We look for the biaxial strain in the (001) plane at which Zn3HgTe2Se2 (Pmm2) has a strain normal to the plane of 0.60 %, within 0.10 %, and run Stillinger-Weber calculations in LAMMPS 22 Jul 2025 to find it. For this question, the data set offers runs at -1, -0.5, +0.5 and +1 % and nowhere else.

The search begins at −1 %, which gives 1.18 %. Because the value is too high and a crystal that is stretched in a plane usually gets thinner across it, the search chooses +0.5 % next. That run returns −0.56 %. From a linear estimate through the last two points, the target lies near −0.50 %. We take −0.5 %, the nearest setting, and get 0.59 %. That matches the target of 0.60 % within the tolerance, and the search ends after three runs.